The question here is at which biaxial strain in the (010) plane the volume per atom of FeNiP (Pm) reaches 10.85 Å³, within 0.02 Å³. We answer it with PBE calculations in VASP. Keep in mind that runs are possible only at -2, -1, 0, +1 and +2 %, and at no other setting.

We begin at 0 %, which gives 11.06 Å³. The result is too high. It helps to recall that stretching a crystal usually gives it more volume. Following that, we try −1 %, which gives 10.96 Å³. If we draw a straight line through the last two points, it hits the target near −2.1 %. So we run at −2 %, the closest available setting, and get 10.85 Å³. That is within the tolerance of the target, so the search ends here.